Calculations with rev-vdW-DF2 in VASP are used to find, among 13 chlorine-doped crystals that contain selenium, a crystal whose change in volume per atom equals 0.67 % to within 0.08 %. Only one candidate is calculated at a time. The distance to the site's neighbours of each candidate, known from earlier calculations, is listed in the following table.

| candidate | crystal structure | defect | mean distance to neighbours (Å) |
|---|---|---|---|
| Sb2Te2Se | P-1 | Cl-doped, cell of 30 atoms | 3.134 |
| SnBiSbSe4 | R3m | Cl-doped, cell of 28 atoms | 3.109 |
| MoTeSe | P-6m2 | Cl-doped, cell of 24 atoms | 2.544 |
| GeSb2Se4 | R3m | Cl-doped, cell of 28 atoms | 2.881 |
| ZrHf3Se5S3 | Cm | Cl-doped, cell of 24 atoms | 2.663 |
| Mo2TeSe3 | P-6m2 | Cl-doped, cell of 36 atoms | 2.465 |
| PdPtSe3S | P2_1 | Cl-doped, cell of 24 atoms | 2.617 |
| PtSeS | P3m1 | Cl-doped, cell of 36 atoms | 2.570 |
| Mo2Te3Se | P-6m2 | Cl-doped, cell of 36 atoms | 2.559 |
| Ga2TeSe | P-6m2 | Cl-doped, cell of 32 atoms | 2.591 |
| Pt2TeSeS2 | P3m1 | Cl-doped, cell of 24 atoms | 2.567 |
| HgSe | P3_221 | Cl-doped, cell of 24 atoms | 2.709 |
| ZrHf2Se3S3 | P3m1 | Cl-doped, cell of 36 atoms | 2.677 |

Among chlorine-doped crystals that contain selenium, earlier results indicate that the change in volume per atom is mostly larger where the distance to the site's neighbours is larger. This trend was used in selecting candidates.

The first candidate is Cl-doped PtSeS, for which a change in volume per atom of 0.12 % is obtained. As the value falls short of the target, a candidate with a larger distance to the site's neighbours is chosen, namely Cl-doped ZrHf2Se3S3 (2.677 Å), which yields -0.12 %. The result for Cl-doped ZrHf2Se3S3 moved away from the target, contrary to the rule of thumb, so the distance to the site's neighbours alone does not determine the outcome. The search is continued. A crystal with a larger distance to the site's neighbours is required because the result lies below the target. Cl-doped GeSb2Se4, with a distance to the site's neighbours of 2.881 Å, is calculated next and gives 0.70 %. This crystal is thus the one sought, and no further candidates were calculated. In total, three runs were made.